### Crystals that contain barium: finding a crystal by its volume per atom

We have 9 crystals that contain barium. We want one whose volume per atom is 25.511 Å³, give or take 1.000 Å³. Candidates are calculated one by one with PET-MAD-S 1.6 in UPET 0.3.1.

The mean atomic mass of each candidate is known in advance. Here it is.

| candidate | mean atomic mass (u) |
|---|---|
| BaCu2S2 (I4/mmm) | 65.71 |
| BaSrCd4P4 (C2/m) | 79.85 |
| BaTe (rock salt) | 132.47 |
| BaSrHfTiO6 (I-4) | 54.73 |
| Ba6LiSc (P-6m2) | 109.48 |
| BaS (rock salt) | 84.70 |
| Ba3CaCl4F4 (I4mm) | 55.82 |
| BaWO4 (I4_1/a) | 64.19 |
| Ba4SrAl9 (R3m) | 62.84 |

In crystals that contain barium, mean atomic mass and volume per atom mostly move together. Those with a higher mean atomic mass tend to have a larger volume per atom. We choose with this in mind. First up is Ba6LiSc, with a result of 50.388 Å³. Too high. The next candidate should have a lower mean atomic mass. We take BaSrHfTiO6 (54.73 u), which gives 13.243 Å³. The last two results, joined by a straight line, point to a mean atomic mass of roughly 72.81 u. Next: BaSrCd4P4 (79.85 u), result 24.903 Å³. The search ends here. This crystal is the one.